Search over biaxial strain in the (10-10) plane for a target minimum direct gap of SeCO (R3m)

This search looks for the biaxial strain in the (10-10) plane that gives SeCO (R3m) a minimum direct gap of 5.589 eV ± 0.005 eV. The runs are made with HSE06+D3 in VASP 6.6.1. Results can be obtained at 0, +1.5, +3 and +4.5 % only.

The search starts at 0 %. The result is 5.480 eV. The first run used a setting at one end of the range. Its value was too low. Only settings on one side remain. The next run uses +3 %. It gives 5.573 eV. That moved toward the target but stopped short. A run further on, at +4.5 %, gives 5.587 eV. The result is close enough to the target. No further runs are needed.